We search 15 crystals of space group P4mm for one with a mean nearest-neighbour distance of 2.07 Å (to within 0.02 Å), calculating candidates one by one with SevenNet-l3i5 in SevenNet. We list the known mean atomic mass for each candidate here.

```
candidate	mean atomic mass (u)
Nb2Cr2CN	52.6
Fe2Co3Pt3	109.2
IrRuSiGe	98.5
ZnCuSn2O4	53.8
Mn2Cu2BiAs	86.8
TaNb2PO10	39.8
Co2PdPt	104.8
Co2Cu2SbAs	73.6
Ni3Pt2MoSi6	69.2
Al4CoNi2Pt	59.9
TiAlCoPt	82.2
CeYCu4Si2Ge2	68.5
Al2NiRu	53.4
Sr2Cu2SeSF2	56.4
MnFeNiPt	91.1
```

We are guided by a trend from earlier results for crystals of space group P4mm: a higher mean atomic mass mostly comes with a larger mean nearest-neighbour distance. The first result, for Ni3Pt2MoSi6, is 2.40 Å. The result is above the target. Next is TaNb2PO10, with a lower mean atomic mass of 39.8 u, giving 1.80 Å. The result is below the target. Next is Al4CoNi2Pt, with a higher mean atomic mass of 59.9 u, giving 2.50 Å. Fitting a straight line to the last two results gives a mean atomic mass near 47.6 u. Running Nb2Cr2CN, at 52.6 u, yields 2.06 Å. Nb2Cr2CN yields 2.06 Å, close enough to 2.07 Å. In all, four runs were needed.